Using rVV10 in VASP, we calculate the formation energy of 13 crystals that contain molybdenum one at a time until one reaches -2.1032 eV/atom, within 0.0400 eV/atom. For reference, the table lists the mean nearest-neighbour distance of each candidate, taken from earlier calculations.

```
candidate          mean nearest-neighbour distance (Å)
WMoTe3S (C2/m)                                   2.602
Mo2TeS3 (P3m1)                                   2.500
MoSe2 (R3m)                                      2.574
W3MoSe2S6 (P3m1)                                 2.466
MoTe2 (R3m)                                      2.770
MoO3 (Cmcm)                                      1.815
NbReMo2S8 (P-6m2)                                2.450
NbVMo2S8 (P-6m2)                                 2.440
TiMoTe4 (P-6m2)                                  2.795
MoSiGe (I4mm)                                    2.656
Mo2SeS3 (P3m1)                                   2.461
NbMoS4 (C2/m)                                    2.454
ReMoTe4 (P-6m2)                                  2.758
```

Among crystals that contain molybdenum, a larger mean nearest-neighbour distance has mostly gone together with a higher formation energy in earlier results. This trend, which we apply only within crystals that contain molybdenum, guides our choice.

The first candidate is Mo2SeS3, whose formation energy comes out at -0.8619 eV/atom. The result is too high, so we pick MoO3, which has a smaller mean nearest-neighbour distance of 1.815 Å. Its calculation gives -2.0913 eV/atom. We have therefore found the crystal in question and can stop here.